## Finding the strain along [100] under uniaxial stress that gives Hf2TiTaSi4 (Pmmm) a chosen density

Here the strain along [100] under uniaxial stress serves as the setting to be tuned. The goal is a density of 9.171 g/cm³ for Hf2TiTaSi4 (Pmmm), within 0.004 g/cm³, as calculated with PBEsol in VASP. The available runs cover the settings -1.5, -0.75, 0, +0.75 and +1.5 %. No other setting can be run.

At 0 %, the result is 9.131 g/cm³.

It is known that stretching a crystal usually lowers its density. With the current value too low, this fixes the side on which the next setting lies. The run at -0.75 % gave 9.152 g/cm³.

Following a straight line through the two latest results, the target should lie near -1.43 %. The run is made at -1.5 % and yields 9.174 g/cm³.

This value is within the tolerance. The search ends after three runs.